We look for a crystal among 12 crystals of space group Fm-3m with a volume per atom of 16.2 Å³. A result within 0.2 Å³ counts. Each candidate is calculated on its own with PBEsol in the unnamed plane-wave code.

The table below gives the known mean atomic mass of every candidate.

```
candidate	mean atomic mass (u)
Ba2NaReO6	57.99
La2TiZnO6	48.71
Zn3Au	98.28
KLiTa2O6	50.39
LiRePb2O6	70.35
K2ZrRuO6	36.65
Ti6AlSnC2	45.69
Rb2SnI6	116.78
Mn3Ga	58.63
CuAg7	102.33
Li2PtH6	23.89
SrCaSn2O6	46.11
```

Earlier results for crystals of space group Fm-3m show a trend. Those with a higher mean atomic mass mostly have a larger volume per atom. I used this to choose the next candidate. First we calculate Rb2SnI6. It gives 41.8 Å³. The result is above the target. The next candidate should have a lower mean atomic mass. We choose K2ZrRuO6, at 36.65 u. It gives 12.6 Å³. We draw a straight line through the last two results. It meets the target at a mean atomic mass of about 46.53 u. The nearest remaining crystal is SrCaSn2O6 (46.11 u). Its result is 13.2 Å³. The last two results give a linear estimate of about 93.41 u for the mean atomic mass. Among those left, Zn3Au is nearest, at 98.28 u. It gives 14.7 Å³. That value is too low. We move to a higher mean atomic mass and take CuAg7, whose mean atomic mass is 102.33 u. The result is 16.1 Å³. The value is close enough to 16.2 Å³. This crystal is the answer.